For SiC (P3m1), the biaxial strain in the (10-10) plane is changed until the strain normal to the plane is 0.3 %, within 0.1 %. All runs are done with PBE in GPAW 26.7.0. Only the values -2, -1, +1 and +2 % can be sampled in the calculations.

A first run at +1 % yields -0.3 %. The value so far is too low. We know that a crystal that is stretched in a plane usually gets thinner across it. The next run therefore used -1 %. It gave 0.3 %. This value is close enough to the target. The search is complete after two runs.